Finding the share of K replaced by Rb at which K4ZnP2 (R-3m) reaches a target density

Find the share of K replaced by Rb at which K4ZnP2 (R-3m) has a density of 2.26 g/cm³, within 0.05 g/cm³. The runs use PET-MAD-S 1.6 in UPET 0.3.1. The available settings are limited to 0, 25, 50, 75 and 100 %.

Run 1, at 50 %, gives 2.47 g/cm³. One run above the target fixes no direction, so a second is made at 75 %, giving 2.69 g/cm³. A straight line through the last two runs reaches the target at about 26 %. The nearest available setting is 25 %, which gives 2.23 g/cm³. This lies within the tolerance, so the search ends after three runs.